Among 15 crystals of space group Imma, one with a band gap of 3.863 eV to within 0.200 eV is sought. Candidates are calculated one after another, using LDA in CP2K 2026.2.

The mean atomic mass of each candidate is already known and is listed below.

\begin{tabular}{lr}
\hline
candidate & mean atomic mass (u) \\
\hline
Ge4Se3S & 69.94 \\
Pb2C & 142.14 \\
Ca3GeO & 41.77 \\
Ge2C & 52.42 \\
Si2Ge & 42.93 \\
YAlO3 & 32.78 \\
Ge2SnN4 & 45.71 \\
MgGaInO4 & 38.98 \\
Ca3GeS & 44.98 \\
ZnCdSnO4 & 51.50 \\
Ge2SiN4 & 32.77 \\
Pb4Se3S & 137.22 \\
Sn4Se3S & 92.98 \\
MgZnNi & 49.46 \\
MgAlGaO4 & 26.43 \\
\hline
\end{tabular}

The selection relies on a trend seen in earlier results for crystals of space group Imma: a higher mean atomic mass mostly accompanies a smaller band gap.

The first candidate is Pb2C, with a calculated band gap of 0.000 eV.

As the result lies below the target, MgZnNi is chosen next for its lower mean atomic mass of 49.46 u. It yields 0.000 eV.

The result is too low. The next candidate therefore has a lower mean atomic mass: MgAlGaO4, at 26.43 u, which gives 3.910 eV.

This lies within the tolerance, which identifies this crystal as the one sought.